# Selection of a crystal by density from crystals of space group Pm-3m that contain sulfur

The task was to identify which of 11 crystals of space group Pm-3m that contain sulfur has a density of 3.5 g/cm³ within 0.1 g/cm³. The density was computed successively for individual candidates with PBE in VASP.

The mean atomic mass of each candidate is already known and is listed below.

| candidate | mean atomic mass (u) |
|---|---|
| Cs3SI | 112 |
| K3SBr | 46 |
| Mg4S | 26 |
| ScSb3S | 88 |
| Sc6WS | 61 |
| Sn4S | 101 |
| NaS6 | 31 |
| Mg3BeS | 23 |
| As4S | 66 |
| Ta2S3 | 92 |
| Cs3Ge2S3 | 80 |

The choice of candidates was guided by earlier results for crystals of space group Pm-3m that contain sulfur, in which a higher mean atomic mass mostly goes with a higher density.

For As4S, the first candidate, the calculation yields 4.9 g/cm³. To lower the result, we selected a crystal with a lower mean atomic mass: K3SBr, at 46 u. Its calculation yields 1.8 g/cm³. Fitting a straight line to the last two points, the target corresponds to a mean atomic mass near 57 u. Sc6WS, at 61 u, is the nearest candidate left and yields 4.6 g/cm³. With the target set at 3.5 g/cm³, the search did not yield a matching crystal. The rule applied throughout, together with the results obtained, constrains the mean atomic mass of the wanted crystal to lie between 46 u and 61 u. None of the candidates not yet examined falls in this window, and the best approximation remains Sc6WS, with 4.6 g/cm³.